Selecting from films with (100) faces by ionisation energy

This brief records a search among 11 films with (100) faces for an ionisation energy of 8.2 eV (tolerance 0.1 eV). Each candidate is calculated in turn with VASP 6.6.1 at the TPSS level. The crystal structures had been relaxed beforehand with r2SCAN. Values of the band gap, known from earlier calculations, are listed for all candidates below.

| candidate | crystal structure | film | band gap (eV) |
|---|---|---|---|
| CuBiSeO(100) | P4/nmm | 3.9 Å | 0.47 |
| Sc5InN6(100) | C2/m | 9.6 Å | 0.67 |
| LaLuO3(100) | P2_1/m | 11.9 Å | 3.49 |
| AlGa2Sb3(100) | Imm2 | 8.7 Å | 0.74 |
| GaAlN2(100) | Pca2_1 | 13.6 Å | 2.27 |
| CdPb2S3(100) | Immm | 4.0 Å | 2.04 |
| ThSO(100) | P4/nmm | 7.9 Å | 2.29 |
| Pb2SeS(100) | P4/nmm | 8.6 Å | 1.24 |
| SiGeO4(100) | Cmmm | 6.1 Å | 3.60 |
| HfSnO4(100) | P2_1/m | 11.3 Å | 2.28 |
| Cd2TeSe(100) | Pmn2_1 | 8.9 Å | 1.57 |

Earlier results for films with (100) faces show that those with a larger band gap mostly also have a higher ionisation energy. This relation guides the choice of the next candidate.

Calculation begins with Sc5InN6(100), which gives 3.3 eV.

Being too low, the last result points to a larger band gap. SiGeO4(100), with 3.60 eV, is calculated next and gives 8.2 eV.

This is the crystal that was sought, and the search ends here.